The aim is to find the strain along [110] under uniaxial stress at which the volume per atom of SrCoNO2 (P4/mmm) equals 11.81 Å³ to within 0.01 Å³. Calculations were performed with PET-OMat-S in UPET 0.3.1. Calculations are available only at 0, +0.8, +1.6 and +2.4 %.

The search starts at +0.8 %, with a result of 11.71 Å³. Because stretching a crystal usually gives it more volume and the present value is too low, setting +1.6 % was taken next. It gave 11.76 Å³. A straight line through the last two runs reaches the target at about +2.40 %. The nearest available setting is +2.4 %, which gives 11.81 Å³. This value lies within the tolerance of the target, and the search stops here.